**Setting the density of ZrO2 (fluorite) by adjusting the pressure**

We want the pressure at which ZrO2 (fluorite) has a density of 6.29 g/cm³, give or take 0.01 g/cm³, and find it with PBEsol in VASP 6.6.1. The set of possible runs is fixed: 0, 2, 4 and 6 GPa.

We start at 6 GPa, which gives 6.43 g/cm³.
So far the result is too high, and we know that pressure raises the density. That points to 2 GPa as the next setting. It gives 6.34 g/cm³.
On a straight line through the two most recent points, the target would be met at about -0.2 GPa. The closest available setting, 0 GPa, gives 6.29 g/cm³.
This meets the target of 6.29 g/cm³ within the tolerance, so no further runs are needed.

The runs mentioned on this page are tabulated below in the sequence they were done.

| pressure (GPa) | density (g/cm³) |
|---|---|
| 6 | 6.43 |
| 2 | 6.34 |
| 0 | 6.29 |